The task is to pick out, among 12 crystals of three elements, one with a bulk modulus of 65 GPa, within 7 GPa. Each candidate is calculated in turn with PET-MAD-S 1.6+D3(BJ) in UPET 0.3.1.

Each candidate's mean nearest-neighbour distance has been calculated before, and those values are collected below.

\begin{tabular}{lrr}
\hline
candidate & structure & mean nearest-neighbour distance (Å) \\
\hline
Mg3Te2Se & I-4m2 & 2.6835 \\
TiSi4C5 & R3m & 1.8903 \\
Mg2SeS & P-4m2 & 2.4803 \\
GeBiTe3 & P-31m & 2.6721 \\
TiSiC2 & R3m & 1.9172 \\
ZnHgS2 & P3m1 & 2.3787 \\
GeSnTe4 & I-4 & 2.6247 \\
La2Br5Cl & Pm & 3.0490 \\
GaInS2 & R3m & 2.4318 \\
GaInSb2 & P-4m2 & 2.7008 \\
CuAg3Br4 & P-43m & 2.5254 \\
NaYF4 & R-3m & 2.2513 \\
\hline
\end{tabular}

For crystals of three elements, previous calculations show that those with a larger mean nearest-neighbour distance usually have a lower bulk modulus, and the search makes use of this trend. The first candidate is GaInSb2, and its bulk modulus comes out at 46 GPa. The result falls short, which calls for a crystal with a smaller mean nearest-neighbour distance. The choice falls on GeSnTe4, at 2.6247 Å, and the calculation gives 19 GPa. Against expectation, GeSnTe4 takes the value away from the target. The mean nearest-neighbour distance alone cannot decide the matter, and the search goes on. Since the value is below the target, the search moves to a crystal with a smaller mean nearest-neighbour distance, namely GaInS2 (2.4318 Å), which gives 35 GPa. The value lies below the target. A smaller mean nearest-neighbour distance is needed, and NaYF4, with 2.2513 Å, gives 60 GPa. This result is close enough to the target of 65 GPa, which makes this crystal the one sought.